Calculations with PET-MAD-S 1.6 in UPET were used to find the biaxial strain in the (001) plane at which the volume per atom of YGa3 (Cu3Au type) came to 18.99 Å³, to within 0.04 Å³. Runs were available for -3, -2, -1 and 0 %, and only for these.

The run at 0 % came first and yielded 19.30 Å³. It is known that stretching a crystal usually gives it more volume. With the value too high, −1 % was chosen next and gave 19.00 Å³. With this the target of 18.99 Å³ was met within the tolerance, and the search stopped.